## WMoTe2Se2 (P3m1): reaching a target lattice parameter a by varying the pressure

At which pressure does the lattice parameter a of WMoTe2Se2 (P3m1) reach 3.3877 Å, within 0.0010 Å? We answer this with calculations using MACE-MPA-0+D3(BJ) in MACE. The calculations can be done only at 0, 0.5, 1 and 1.5 GPa.

The first run is at 0 GPa. It gives 3.4028 Å. The result so far is too high. We know that pressure usually shortens the lattice parameters. So the next run uses 0.5 GPa. It gives 3.3952 Å.

Draw a straight line through the last two results. It meets the target near 0.99 GPa. The closest setting we can use is 1 GPa, which gives 3.3877 Å. The result agrees with 3.3877 Å within the tolerance. The search ends after three runs.

All runs just described are gathered in the table below. Read it from top to bottom to follow the order of the work.

```
pressure (GPa)	a (Å)
0	3.4028
0.5	3.3952
1	3.3877
```